## Search of crystals of space group P3m1 that contain sulfur for a wanted effective hole mass

Among 11 crystals of space group P3m1 that contain sulfur, which one reaches an effective hole mass of 0.594 mₑ, within 0.010 mₑ? Candidates are calculated one by one with PBEsol in Quantum ESPRESSO. Here is the minimum direct gap for each candidate, taken from earlier calculations:

\begin{tabular}{lr}
\hline
candidate & minimum direct gap (eV) \\
\hline
Mg3TeSeS & 1.348 \\
Zn2Pb2Te2SeS & 1.266 \\
Mg3CdSeS3 & 2.042 \\
Zn5PbS6 & 1.129 \\
Zn2Cd2Te2SeS & 0.588 \\
MgZn2Cd3S6 & 1.345 \\
Mg3Te2S & 1.609 \\
Mg3Zn2CdS6 & 1.890 \\
MgPbSeS & 1.717 \\
BaZrS3 & 1.469 \\
MgCdHgS3 & 0.652 \\
\hline
\end{tabular}

The choice is guided by a trend seen in earlier results for crystals of space group P3m1 that contain sulfur: a larger minimum direct gap mostly goes with a larger effective hole mass. First up is Mg3TeSeS, which gives 0.450 mₑ. Since the result is below the target, I picked MgPbSeS, with a larger minimum direct gap of 1.717 eV, and got 0.590 mₑ. It falls within the tolerance, so the crystal has been found.